Question: which of the 8 crystals that contain hafnium has a band gap of 0.25 eV, within 0.02 eV? The band gap is calculated with LDA in GPAW, one candidate at a time. The crystal structures were relaxed beforehand with rev-vdW-DF2. Already available for all candidates is the mean atomic mass:

```
candidate     structure  mean atomic mass (u)
Hf2WTe3S3            Cm                113.31
Zr2HfTiS8          P3m1                 55.44
HfPbO3             P4mm                 86.74
HfSe2         CdI2 type                112.14
ZrHfSn2Se4S4       P3m1                 79.27
HfWSe2S2           P3m1                 97.40
HfWSe4             P3m1                113.04
HfPdSe4            P2/m                100.13
```

Trend for crystals that contain hafnium from earlier results: higher mean atomic mass, mostly smaller band gap. The candidates are chosen accordingly.

Run 1, HfPbO3: 2.18 eV. Too high, so a crystal with a higher mean atomic mass is next: Hf2WTe3S3, with mean atomic mass 113.31 u. It gives 0.00 eV. The linear estimate for the mean atomic mass is about 110.26 u, and of the remaining candidates HfSe2 comes nearest, with 112.14 u. It gives 0.26 eV. The target is 0.25 eV, and this crystal meets it. Total: three runs.